Finding the biaxial strain in the (001) plane that gives Ti2N (rutile) a chosen mean nearest-neighbour distance

We asked at which biaxial strain in the (001) plane the mean nearest-neighbour distance of Ti2N (rutile) reaches 2.04 Å, to within 0.01 Å, and answered this with r2SCAN calculations in VASP. The setting can take only the values -2.4, -1.6, -0.8 and 0 %, and no other values were available for the calculations.

We started at 0 %, which gives 2.08 Å.

At this point the value is too high. It is known that stretching a crystal usually moves its atoms apart. Following this, we chose -1.6 %, which gives 2.04 Å.

This value is close enough to the target of 2.04 Å, and no further runs are needed.